Search among crystals that contain aluminium for a given minimum direct gap

This experiment searches 13 crystals that contain aluminium for a minimum direct gap of 4.886 eV, with a tolerance of 0.200 eV. The minimum direct gap of each candidate is obtained separately with LDA (VWN) in FLEUR. Before these calculations, all structures were relaxed with PBEsol. Already available for all candidates is the mean atomic mass, tabulated below.

```
candidate  structure  mean atomic mass (u)
ScAlN2          R-3m                  25.0
YAlO3           P3m1                  32.8
Al3AsP2        I-4m2                  36.3
AlAs        wurtzite                  51.0
ScAlN2        P4/mmm                  25.0
AlBP2           P3m1                  24.9
Al2GaInN4      P-42m                  36.8
Al2O3            R-3                  20.4
AlN         wurtzite                  20.5
ScAlN2          P3m1                  25.0
AlGaIn2S6      P-6m2                  51.9
AlBi3O6           R3                  75.0
YAlN2       I4_1/amd                  36.0
```

Earlier results for crystals that contain aluminium show that those with a higher mean atomic mass mostly have a smaller minimum direct gap. This guides the choice of candidates.

The first candidate is ScAlN2 (P4/mmm), and its minimum direct gap comes out at 0.555 eV. Too low. Moving to a lower mean atomic mass, the search takes AlN, whose mean atomic mass is 20.5 u, and obtains 4.204 eV. The result falls short of the target. The next candidate therefore has a lower mean atomic mass: Al2O3 (R-3) (20.4 u), which gives 5.854 eV. After three runs, the search was stopped. The selection rule, applied to the data collected, places the required mean atomic mass between 20.4 u and 20.5 u. No untried candidate lies within these bounds. Nearest result: AlN, with 4.204 eV.